Calculations with HSE06@PBE in GPAW are used to find the biaxial strain in the (100) plane at which the minimum direct gap of Si9Ge3N16 (P1) equals 5.650 eV within 0.020 eV. The calculations start from structures already relaxed with PBE. The choice is limited to -1.5, -1, -0.5 and 0 %, since calculations are possible at these settings and at no others.

At -1 %, the first calculation gives 5.551 eV. Since the result is too low and a single run says nothing about direction, -1.5 % is tried next. The result is 5.646 eV. Since the result is within the tolerance, the search ends.